Searching crystals of space group I-4m2 that contain sulfur for a target minimum direct gap

We search 11 crystals of space group I-4m2 that contain sulfur for a minimum direct gap of 3.64 eV within 0.09 eV, computing one candidate at a time with PBE0@PBE in GPAW. Before these calculations, another method, PBEsol, relaxed the structures. The table below lists the mean atomic mass of every candidate, which is already known.

\begin{tabular}{lr}
\hline
candidate & mean atomic mass (u) \\
\hline
ZnCd2S3 & 64.40 \\
Cd3Te2S & 104.08 \\
Zn3Te2S & 80.57 \\
Mg3SeS2 & 36.00 \\
MgZn2S3 & 41.87 \\
Cd3SeS2 & 80.05 \\
Zn3SeS2 & 56.54 \\
Mg3Se2S & 43.82 \\
Zn2HgS3 & 71.25 \\
KLiZnS2 & 35.11 \\
Cd3Se2S & 87.87 \\
\hline
\end{tabular}

Past results for crystals of space group I-4m2 that contain sulfur guide the search. In these crystals a higher mean atomic mass mostly means a smaller minimum direct gap.

The first candidate is Mg3Se2S, and its minimum direct gap comes out as 4.43 eV.

The result lies above the target. You move to a higher mean atomic mass and pick ZnCd2S3 (64.40 u), which yields 3.04 eV.

A straight line through the last two results puts the target at a mean atomic mass of about 55.52 u. Of the candidates left, Zn3SeS2 comes nearest with 56.54 u, and it gives 3.66 eV.

That matches the target of 3.64 eV, and the search ends after three runs.